# Searching crystals that contain magnesium for a chosen effective hole mass

The task is to find which of 9 crystals that contain magnesium has an effective hole mass of 0.74 mₑ, within 0.08 mₑ. The effective hole mass is calculated for one candidate at a time with revTPSS in VASP. Before these calculations, the structures had been relaxed with r2SCAN. The following table gives the band gap for each candidate, as obtained in earlier calculations.

```
candidate            band gap (eV)
MgCu2SiSe4 (Pmn2_1)           1.09
MgZnSn2O6 (R3)                1.93
Mg2Cd4Se3S3 (P3m1)            1.29
MgSnO2 (Pmmn)                 1.69
Mg4As2Se (P-6m2)              0.78
Mg2SiH2O5 (Imm2)              4.66
SrMgSe2 (P4/mmm)              1.17
Mg3ZnSi2Ge2O12 (P1)           3.26
Mg4Hg2Te4SeS (C2)             1.14
```

To choose the next candidate, the workflow relies on earlier results for crystals that contain magnesium: in these, a larger band gap mostly comes with a larger effective hole mass.

1. For the first candidate, Mg3ZnSi2Ge2O12, the calculation gives 2.40 mₑ.
2. Since the value is too high, we pick MgZnSn2O6, whose band gap is smaller at 1.93 eV. The calculation gives 1.81 mₑ.
3. The target lies below this result, so the search continues with Mg2Cd4Se3S3, which has a smaller band gap of 1.29 eV. It yields 0.45 mₑ.
4. Too low, so we choose a larger band gap. The next candidate is MgSnO2 (1.69 eV), which gives 0.71 mₑ.

Since this matches 0.74 mₑ within the tolerance, the search ends with this crystal.